Target: a maximum zone-centre vibration frequency of 657.64 cm⁻¹ for Sc2O3 (R-3c), within 2.00 cm⁻¹, set by share of Sc replaced by Ga. Runs use PBEsol in VASP 6.6.1. The accessible settings are limited to 0, 25, 50, 75 and 100 %.

The search begins at 50 %, giving 642.78 cm⁻¹. This is too low, and one run does not show which way to go, so a second run follows at 25 %. It gives 641.91 cm⁻¹.

The last step went the wrong way, so the next run is at 75 %, on the other side. It gives 657.55 cm⁻¹. The result is within the tolerance, so the search stops here, after three runs.

The table lists every run above in the order in which it was made.

```
share replaced (%)  max. vibration at Γ (cm⁻¹)
50                                      642.78
25                                      641.91
75                                      657.55
```